This search determines the strain along [010] under uniaxial stress that gives Lu2ScAlO6 (C2/m) a uniaxial stress of -7.094 GPa within 0.700 GPa. Each run is a MACE-MPA-0 calculation in MACE 0.3.16. Only the following settings can be computed: -3, -1.5, +1.5 and +3 %.

The search begins at -1.5 %, which gives -3.655 GPa.

So far the result is too high. It is known that more stretching needs more tensile stress. This points to -3 % as the next setting, and it gives -7.484 GPa.

With this result the target of -7.094 GPa is met within the tolerance, after two runs in total.